Here the task was to find, among 11 crystals of three elements, a crystal with a formation energy of -1.320 eV/atom (tolerance 0.090 eV/atom). We worked through them one by one with PBE calculations in VASP.

From earlier calculations we already had the mean nearest-neighbour distance of each candidate, listed below.

```
candidate  structure  mean nearest-neighbour distance (Å)
Hf5SnN8        F-43m                               2.1258
TaV3O8          Pmmm                               1.9715
TiAl4W          F222                               2.6875
MgGeO2        P2_1/m                               1.9427
CsNbO3          Amm2                               2.0917
CaSeO3          Pnma                               1.8658
Cr2MoO9       P4/mmm                               1.8296
TaSbO5          P2/m                               1.9500
MgZn2O3       Cmc2_1                               1.9934
MnCdTe2         P3m1                               2.7757
NbAlCo2       P4/mmm                               2.5231
```

For crystals of three elements, earlier results suggested that when the mean nearest-neighbour distance was larger, the formation energy was mostly higher too. That steered the choice. We picked CaSeO3 to start with, and it came out at -1.888 eV/atom. Since the result was below the target, we moved to a larger mean nearest-neighbour distance and took CsNbO3 (2.0917 Å), which gave -2.440 eV/atom. Against the rule, CsNbO3 ended up further from the target, a reminder that mean nearest-neighbour distance was not everything. We carried on. With the result below the target, we chose NbAlCo2, which had a larger mean nearest-neighbour distance at 2.5231 Å, and got -0.364 eV/atom. With the result above the target, we chose Hf5SnN8, which had a smaller mean nearest-neighbour distance at 2.1258 Å, and got -1.355 eV/atom. So this crystal was the one, and the search ended.